# Screening crystals that contain ruthenium by net spin moment per atom

Our aim was to identify, among 12 crystals that contain ruthenium, a crystal with a net spin moment per atom of 0.36 μB to within 0.02 μB. Each candidate's net spin moment per atom was calculated in turn with RPBE in SIESTA 5.4.2. The geometries entering these calculations come from an earlier relaxation with PBEsol. Previous calculations provide the density of states near the Fermi level for all candidates, which are summarised in the table that follows.

| candidate | structure | DOS within 0.2 eV of the Fermi level (states/eV per atom) |
|---|---|---|
| CoNiRu | P2_1/m | 1.40 |
| Ta2FeRu | P4/mmm | 0.65 |
| HfRuSn2O6 | P4/mmm | 0.35 |
| Nb2FeRu | P4/mmm | 0.80 |
| CoNiRu2 | P2/m | 1.24 |
| AlRuBi2O6 | R-3 | 0.43 |
| Fe2PdRu | Pmmm | 1.06 |
| V2FeRu | P4/mmm | 1.16 |
| RuRe | CsCl type | 1.62 |
| Sr2NbRuO6 | C2/m | 0.33 |
| Sr2RuSnO6 | Fm-3m | 0.41 |
| Sr2NbRuO6 | I4/m | 0.32 |

Within crystals that contain ruthenium, earlier results show the density of states near the Fermi level and the net spin moment per atom rising together for the most part, with a higher density of states near the Fermi level mostly meaning a larger net spin moment per atom, and this informed the order of the search. A first calculation, for Sr2NbRuO6 (C2/m), yielded a net spin moment per atom of 0.10 μB. The result was too low. We therefore chose a candidate with a higher density of states near the Fermi level, Nb2FeRu with 0.80 states/eV per atom, and obtained 0.37 μB. That matches the target of 0.36 μB, and the search was complete.